# How to screen crystals of space group Cm that contain sulfur for a target shear modulus

Here we look for a crystal with a shear modulus of 16.6 GPa, within 1.0 GPa, among 13 crystals of space group Cm that contain sulfur. One candidate at a time is calculated with PET-OMat-S using UPET 0.3.1.

Earlier calculations give the volume per atom of each candidate, listed in the table below.

| candidate | volume per atom (Å³) |
|---|---|
| Zn4Pb4SeS7 | 25.01 |
| Cd6Te5S | 34.50 |
| Zn5Te2Se2S | 25.13 |
| ZnIn2SeS3 | 25.65 |
| Zr7HfS4 | 20.25 |
| Zn4Be2TeSe3S2 | 21.20 |
| Cd12Te2Se9S | 30.57 |
| GaInS3 | 25.25 |
| ZnCdHg4S6 | 25.57 |
| Mg3SnPb2Se3S3 | 23.63 |
| Sn2Pb3Se3S2 | 28.25 |
| Zn4Be2Te2Se3S | 22.81 |
| IrTeS | 21.02 |

What do earlier results for crystals of space group Cm that contain sulfur tell us? Mostly, a larger volume per atom goes together with a lower shear modulus, and we will let this guide the choice. As a first try, IrTeS gives 42.3 GPa. That is too high, so next is a crystal with a larger volume per atom: Cd12Te2Se9S, at 30.57 Å³. It gives 15.0 GPa. This is too low, so a crystal with a smaller volume per atom is taken next: Sn2Pb3Se3S2, with 28.25 Å³. It gives 15.7 GPa. That value is close enough to the target of 16.6 GPa, and this crystal is the one the search was after. It took three runs.